For SnS2 (CdI2 type), the ionisation energy depends on the number of layers. Runs with LDA in GPAW 26.7.0 find the number of layers that gives 6.920 eV, within 0.007 eV. These calculations start from structures relaxed with another method, PBE+D3(BJ). The available settings are 1, 2, 3 and 4 layers. No other setting can be run.

The first run, at 4 layers, gives 6.789 eV. Run 1 was at an end of the available range. The value was too low. The search continues on the one remaining side. Setting 3 layers gives 6.838 eV. The last step went the right way, but not far enough. The next run is at 2 layers. It gives 6.891 eV. The value moved toward the target but did not reach it. So the run at 1 layer goes further. It gives 6.922 eV. This is within the tolerance. The search ends.

The table gives every run in sequence.

```
layers  ionisation energy (eV)
4                        6.789
3                        6.838
2                        6.891
1                        6.922
```